The question here is which of 9 cadmium-doped crystals has a change in volume per atom of 2.795 %, within 0.100 %. The change in volume per atom is calculated for one candidate at a time with MACE-MPA-0 in MACE. Earlier calculations give the distance to the site's neighbours of each candidate, as listed below.

| candidate | crystal structure | defect | mean distance to neighbours (Å) |
|---|---|---|---|
| AlGaAg2S4 | I-4 | Cd-doped, cell of 40 atoms | 2.54 |
| LiTlPd2 | I4/mmm | Cd-doped, cell of 32 atoms | 2.85 |
| Ga4In2Sb3P3 | Pmm2 | Cd-doped, cell of 24 atoms | 2.74 |
| Ga3In4As7 | R3m | Cd-doped, cell of 42 atoms | 2.69 |
| Si | diamond | Cd-doped, cell of 54 atoms | 2.52 |
| LiAgF2 | I-42d | Cd-doped, cell of 32 atoms | 2.16 |
| TiAl | P4/mmm | Cd-doped, cell of 32 atoms | 2.89 |
| AlGaFeCo | P4mm | Cd-doped, cell of 32 atoms | 2.61 |
| Ga2InCuO4 | P-6m2 | Cd-doped, cell of 32 atoms | 2.24 |

As earlier results for cadmium-doped crystals show, those with a larger distance to the site's neighbours tend to have a smaller change in volume per atom, which serves as a guide in choosing candidates. With Cd-doped Ga3In4As7 as the first candidate, the result is 0.976 %. With the value too low, Cd-doped Si follows, having a smaller distance to the site's neighbours of 2.52 Å. It gives 1.168 %. Next comes Cd-doped Ga2InCuO4, chosen for its smaller distance to the site's neighbours of 2.24 Å because the last result was too low, and it yields 2.779 %. Here the tolerance is met, and this crystal is the one that was looked for.